Which biaxial strain in the (001) plane yields the wanted volume per atom for ZrRu (CsCl type)

At what biaxial strain in the (001) plane does ZrRu (CsCl type) have a volume per atom of 18.18 Å³, within 0.06 Å³? PBE runs in SIESTA are used to find out. At -2.4, -1.2, 0, +1.2 and +2.4 % a run is possible, and at no other setting.

The first run, at 0 %, gives 17.55 Å³. Current value: too low. It is known that stretching a crystal usually gives it more volume. Accordingly, +1.2 % comes next and gives 17.83 Å³. By a linear estimate, the target lies near +2.7 %. The next run uses the nearest setting, +2.4 %, and returns 18.14 Å³. That is within the tolerance of the target, so the search ends.